The aim was to find, among 8 crystals that contain aluminium, a crystal whose effective hole mass is 0.234 mₑ to within 0.020 mₑ. Each candidate was calculated separately using r2SCAN in VASP 6.6.1.

The table below gives the band gap of the candidates, taken from earlier calculations.

\begin{tabular}{lr}
\hline
candidate & band gap (eV) \\
\hline
Al2GaAs3 (Imm2) & 1.8 \\
Al5BN6 (P3m1) & 4.7 \\
Y2AlInN4 (P3m1) & 1.5 \\
AlGa2As2P (Cm) & 1.8 \\
Al2B3P2N3 (Cm) & 1.1 \\
La2ScAlSe6 (P4/mmm) & 0.8 \\
Al3GaSb3As (R3m) & 0.6 \\
ScAl2GaP4 (Pm) & 1.8 \\
\hline
\end{tabular}

As a guide, earlier results for crystals that contain aluminium suggest that a larger band gap usually goes with a larger effective hole mass, and candidates are chosen on that basis. For the first candidate, Al5BN6, the effective hole mass comes out as 0.810 mₑ. Since the result is above the target, I chose a crystal with a smaller band gap, namely Al2GaAs3 (1.8 eV), which gave 0.222 mₑ. This crystal is therefore the one that was sought.